**Exercise: screening crystals of space group R-3 for a chosen band gap**

Which of 11 crystals of space group R-3 has a band gap of 5.52 eV, within 0.20 eV? I calculate the band gap with r2SCAN+D3(BJ) in the unnamed code, one candidate at a time.

Before starting, I list the formation energy of the candidates, which earlier calculations have already provided.

```
candidate	formation energy (eV/atom)
Cu2GeCl6	-0.810
MgHfO3	-3.452
LiSbO3	-1.870
La2MgHfO6	-3.666
HfZnF6	-3.505
NaNbO3	-2.757
GaInO3	-1.971
MgSiSe3	-0.735
NiPt2Se6	-0.397
MgSnO3	-2.371
La2MgSiO6	-3.507
```

I choose the candidates using a trend from earlier results: among crystals of space group R-3, the band gap is mostly smaller where the formation energy is higher.

1. I begin the search with NaNbO3 and obtain 4.59 eV.
2. This is too low, so I take a crystal with a lower formation energy next: MgHfO3, whose formation energy is -3.452 eV/atom. It gives 5.62 eV.

It matches the target of 5.52 eV within the tolerance, so this is the crystal I was looking for.